Among 12 crystals that contain arsenic, we want one with a minimum direct gap of 0.22 eV, give or take 0.05 eV. The calculations use PBE+D3(BJ) in CP2K and treat one candidate per run.

We start from the mean nearest-neighbour distance of the candidates, taken from earlier calculations and collected in the table below.

```
candidate    structure  mean nearest-neighbour distance (Å)
Al4AsP3          P-43m                                2.378
Al5AsP4           Imm2                                2.370
Al2InSbAs2        Imm2                                2.522
Al5SbAs2P2         R3m                                2.424
AlIn2As3         I-4m2                                2.563
Al3In2SbAs4         Cm                                2.517
Al4As3P          P-4m2                                2.425
Al2GaIn2As5        R3m                                2.492
Al2GaAsP2         P3m1                                2.378
Al4AsP3           Amm2                                2.373
Ga4SbAs2P        I-42m                                2.435
Al3Ga3SbAs5         Cm                                2.476
```

Earlier results for crystals that contain arsenic show that those with a larger mean nearest-neighbour distance mostly have a smaller minimum direct gap. This guides which candidate to try next.

First up is Ga4SbAs2P, with a result of 0.42 eV. That is too high, so the next candidate has a larger mean nearest-neighbour distance: Al3Ga3SbAs5, with 2.476 Å. It gives 0.53 eV. With Al3Ga3SbAs5, the value moved away from the target instead of toward it. The mean nearest-neighbour distance alone does not decide the outcome, and we continue. Since the value is too high, we pick Al3In2SbAs4, whose mean nearest-neighbour distance is larger at 2.517 Å. The calculation gives 0.22 eV. This is the crystal the search was looking for.